**Screening of crystals of space group P-3m1 for a chosen formation energy**

Among 9 crystals of space group P-3m1, one with a formation energy of -0.7586 eV/atom, within 0.0200 eV/atom, was sought by calculating candidates in sequence with VASP and rev-vdW-DF2.

For each candidate, the mean nearest-neighbour distance was already available from earlier calculations. These values are as follows.

| candidate | mean nearest-neighbour distance (Å) |
|---|---|
| TiPdTe4 | 2.741 |
| ZrSn3Se8 | 2.725 |
| ZrPdTe4 | 2.805 |
| Ga2CdSnO6 | 1.975 |
| TiTaNbC3 | 2.203 |
| Bi4As2Se3 | 2.919 |
| HfPdTe4 | 2.793 |
| Ga2Pb2Te5 | 3.011 |
| Sn3Te2Se | 3.104 |

Earlier results for crystals of space group P-3m1 show that those with a larger mean nearest-neighbour distance mostly have a higher formation energy, and I used this to guide the choice.

I began with Bi4As2Se3, which gave -0.1994 eV/atom.

This is too high, so I turned to a crystal with a smaller mean nearest-neighbour distance: TiTaNbC3, whose mean nearest-neighbour distance is 2.203 Å. It gave -0.7597 eV/atom.

With this result inside the tolerance, this crystal is the one sought, found after two runs.